We look for the pressure that brings the density of Si5SnC4 (R3m) to 3.897 g/cm³, within 0.050 g/cm³, calculating each setting with PBEsol in VASP 6.6.1. We can only run the calculations at 0, 5, 10, 15 and 20 GPa.

Run one is at 0 GPa. It gives 3.684 g/cm³. So far the result is too low. We know that pressure raises the density, so the next run uses 10 GPa. It gives 4.052 g/cm³.

A straight line through the last two runs reaches the target at about 5.8 GPa. The nearest available setting is 5 GPa, which gives 3.863 g/cm³. That is within the tolerance, and the search ends after three runs.